# A crystal with a set effective hole mass, sought among crystals that contain lanthanum

Which of 8 crystals that contain lanthanum has an effective hole mass of 0.455 mₑ, to within 0.100 mₑ? To answer this, the effective hole mass is calculated for one candidate at a time, with LDA in CP2K 2026.2. The geometries were not relaxed with the method used here but beforehand with r2SCAN.

The table below lists the band gap of each candidate, taken from earlier calculations.

```
candidate     structure  band gap (eV)
LaTiNO2            Pmma          0.658
LaAl2BiO6      P4_2/mcm          2.646
La2Ti2O7         Cmc2_1          2.746
LaSc3Bi2O9           Cm          2.145
LaAl2BiO6        P4/nbm          2.731
LaScAl2O6        P4/mmm          1.894
Na2La2Ti3O10     I4/mmm          2.032
KLaTiO4          P4/nmm          2.343
```

The choice is guided by earlier results for crystals that contain lanthanum, in which those with a larger band gap mostly have a larger effective hole mass as well.

The search begins with LaScAl2O6, for which the calculation gives 0.743 mₑ. As the result lies above the target, the next choice is LaTiNO2, with a smaller band gap of 0.658 eV. It gives 0.392 mₑ. That matches the target, 0.455 mₑ, and the search ends here.